# Finding the isotropic strain that gives BaZrO3 (cubic perovskite) the wanted pressure

The task is to find the isotropic strain that brings the pressure of BaZrO3 (cubic perovskite) to -5.69 GPa, within 0.50 GPa, using PBEsol in the unnamed plane-wave code. Before guessing, remember that the setting can only be +0.6, +1.2, +1.8, +2.4 and +3 %, because those are the runs we are able to do.

Our first run is at +2.4 %, and it returns -9.91 GPa. We are too low at this point. The physics helps here: compressing the lattice raises the pressure. So we move to +1.2 %, and that gives -5.39 GPa. Here the result is inside the tolerance, and the search is done after two runs. An interpolation between the runs gives about +1.280 % as the setting for exactly -5.69 GPa.